Identifying a crystal with a given band gap among crystals of space group Cm

Sequential revPBE calculations in GPAW are used to identify, among 12 crystals of space group Cm, a crystal with a band gap of 0.495 eV within 0.100 eV. Crystal structures were relaxed beforehand with PBEsol.

For guidance, the already known mean atomic mass of the candidates is tabulated below.

| candidate | mean atomic mass (u) |
|---|---|
| In2AsP | 83.88 |
| HfTi2VSi8 | 45.82 |
| MgZnGe2O6 | 33.09 |
| YAl4GaN6 | 29.22 |
| Al4In8SbAsP10 | 63.87 |
| Ta2As3P | 102.94 |
| Si4Ge5Pb | 68.27 |
| AlGaIn2S6 | 51.87 |
| ScAl2InO6 | 30.97 |
| In3Cu5O4 | 60.52 |
| MgZnSn2O6 | 42.31 |
| In2SiGeO7 | 40.21 |

Candidates are ordered using a trend found earlier for crystals of space group Cm, in which a higher mean atomic mass mostly goes with a smaller band gap.

1. For MgZnSn2O6, the first candidate, the calculated band gap is 1.726 eV.
2. Since the result is too high, the next candidate has a higher mean atomic mass. Al4In8SbAsP10, with 63.87 u, gives 0.817 eV.
3. Assuming a straight line through the last two results, the target lies at a mean atomic mass of about 71.51 u. Si4Ge5Pb (68.27 u) is closest and yields 0.000 eV.

We find no crystal that meets the criterion. The expected mean atomic mass lies between 63.87 u and 68.27 u, as inferred from the computed values and the rule used to select candidates. None of the candidates not yet computed has a mean atomic mass in that range. The closest computed value, 0.817 eV, belongs to Al4In8SbAsP10.